Among 13 crystals that contain aluminium, we look for a Young's modulus of 227.28 GPa, allowing a tolerance of 9.00 GPa. The Young's modulus is computed with r2SCAN in the unnamed code, one candidate at a time.

Values of the formation energy are already available for all candidates from earlier calculations and are summarized in the following table.

| candidate | formation energy (eV/atom) |
|---|---|
| TaAl2Ru3 (P4/mmm) | -0.7465 |
| YAlO3 (cubic perovskite) | -3.5258 |
| Al3CuIr (P3m1) | -0.6579 |
| Al3Cu (C2/m) | -0.0472 |
| TiAl2Ag (I-4m2) | -0.1562 |
| Al5W (P6_322) | -0.1856 |
| AlCuIr2 (P3m1) | -0.1485 |
| GaAlN2 (Pmn2_1) | -1.1396 |
| MnAlNiRh (Pmmm) | -0.6616 |
| Sc3AlN4 (C2/m) | -1.9207 |
| TiAl2Rh (P4/mmm) | -0.6873 |
| TiNbAlC (P-6m2) | -0.7556 |
| Al3NiPtIr (P4mm) | -0.8951 |

In crystals that contain aluminium, as earlier results show, those with a higher formation energy mostly have a lower Young's modulus. The search is directed accordingly.

1. A first calculation for Al3CuIr yields 213.97 GPa.
2. This is too low, so a crystal with a lower formation energy comes next: TiNbAlC, whose formation energy is -0.7556 eV/atom. It gives 297.69 GPa.
3. Because this is too high, the search moves to MnAlNiRh, a crystal with a higher formation energy of -0.6616 eV/atom. Its result is 223.02 GPa.

The search thus ends with this crystal, which meets the target within the tolerance.